**The strain along [11-20] under uniaxial stress at which SrBi2O6 (P-31m) reaches a target minimum direct gap**

For SrBi2O6 (P-31m), we search for the strain along [11-20] under uniaxial stress that gives a minimum direct gap of 1.44 eV within 0.01 eV. The calculations use PBEsol+D3(BJ) in Quantum ESPRESSO. The calculations start from crystal structures relaxed with r2SCAN. The available settings are 0, +1, +2 and +3 %, and no others.

We start at 0 % and obtain 1.55 eV. A first result above the target at the outermost setting leaves only one direction open. The search therefore turns to +2 % and finds 1.44 eV. This lies within the tolerance of the target, so the search ends.